Goal: find a crystal among 9 crystals that contain germanium with a minimum direct gap of 2.8 eV ± 0.1 eV. Each candidate gets its own HSEsol run in VASP. All structures come from an earlier relaxation with HSE06.

Known mean atomic mass for all candidates:

| candidate | mean atomic mass (u) |
|---|---|
| SiGeO4 (I-4) | 27.5 |
| TiGeO3 (cubic perovskite) | 33.7 |
| Sc2GeTe4 (I-4m2) | 96.1 |
| HfGeO3 (cubic perovskite) | 59.8 |
| Si3GeC2 (Cmc2_1) | 30.2 |
| GeSiO3 (cubic perovskite) | 29.7 |
| ZrGeO3 (cubic perovskite) | 42.4 |
| GeSnO3 (cubic perovskite) | 47.9 |
| GeSn4Te5 (I4) | 118.5 |

Among crystals that contain germanium, a higher mean atomic mass has mostly gone with a smaller minimum direct gap in earlier results, so the search uses that as a guide. SiGeO4 goes first and comes out at 6.8 eV. That's too high, so next is a crystal with a higher mean atomic mass: Sc2GeTe4, at 96.1 u. It gives 0.8 eV. Too low. Going to a lower mean atomic mass, I picked HfGeO3 (59.8 u), which gives 2.8 eV. That matches the target of 2.8 eV, and the search is done after three runs.